Which of 15 crystals that contain tantalum has a bulk modulus of 328 GPa, to within 8 GPa, is determined by calculating one candidate after another with PET-OMat-S in UPET 0.3.1. Earlier calculations provide the formation energy of every candidate, as summarised in the table below.

| candidate | formation energy (eV/atom) |
|---|---|
| Ti2Ta2Co5Ni (P4mm) | −0.22 |
| Ti6TaNbSi8 (Fmmm) | −0.47 |
| TaNbVC3 (C2/m) | −0.52 |
| TaIrSn (half-Heusler) | −0.50 |
| TaCrN2 (P3m1) | −0.67 |
| TaZn2 (Cmmm) | −0.05 |
| TaNbAl12W2 (Pmmm) | −0.26 |
| TaVN2 (Pmm2) | −1.17 |
| Ti3Ta2VN6 (Amm2) | −1.40 |
| TaW2N3 (R32) | −0.57 |
| Ta4Si3Ge (Pmmm) | −0.17 |
| Ta2NbCN2 (P3m1) | −0.92 |
| Ti2TaNbSi4 (Pmmm) | −0.39 |
| Zr2HfTi4TaSi8 (Cm) | −0.77 |
| TaNiSi (half-Heusler) | −0.33 |

Among crystals that contain tantalum, earlier results indicate that the bulk modulus is mostly lower where the formation energy is higher. This trend was used in selecting candidates.

Starting with Ta4Si3Ge, a value of 168 GPa is obtained.

Since the value is too low, the search moves to a lower formation energy. For Ta2NbCN2, with −0.92 eV/atom, 312 GPa is obtained.

This result is too low, so a crystal with a lower formation energy is taken next: TaVN2, with a formation energy of −1.17 eV/atom. It gives 332 GPa.

This crystal is thus the one sought, and no further candidates were calculated. In total, three runs were made.